I looked for an ionisation energy of 5.8 eV, within 0.1 eV, among 10 single layers. Each candidate was calculated in turn, using PBE+D4 in VASP. The structures were relaxed first, with PBE+D3(BJ). These calculations used them as they were.

From earlier calculations, the candidates have the following band gaps.

| candidate | band gap (eV) |
|---|---|
| P2Se3 | 1.81 |
| In3Se2S | 1.72 |
| GaSe | 2.03 |
| Bi2Sb2Te3Se3 | 0.72 |
| AlBr3 | 4.01 |
| CuTe2Cl | 0.86 |
| BiSb3Te4Se2 | 0.70 |
| Sb2Te3 | 0.75 |
| GaTe | 1.52 |
| BiSbS2I2 | 1.62 |

The choice follows a trend seen for single layers: where the band gap is larger, the ionisation energy is mostly higher too.

The first candidate was Sb2Te3. Its ionisation energy came out at 4.9 eV. That falls short. A crystal with a larger band gap should help, so I ran GaSe, whose band gap is 2.03 eV. It gave 5.8 eV. This one fits, so I stopped here.